Runs with SCAN in VASP 6.6.1 were made to find the strain along [010] under uniaxial stress at which Si2GeSnO8 (Pmmm) had a band gap of 2.89 eV, within 0.01 eV. All structures used here had been relaxed beforehand with PBEsol. The workflow allowed runs at 0, +0.5, +1 and +1.5 % and at no other settings.

A first calculation was made at 0 %. The result was 2.95 eV. A value that was too high came from the first run, which had used the setting at the end of the range. The search therefore continued with +0.5 % on the only side left, and this run gave 2.92 eV. A straight line through the last two runs reached the target at about +1.00 %. The nearest setting available was +1 %, which gave 2.89 eV. The result lay close enough to the target of 2.89 eV, so the search stopped here.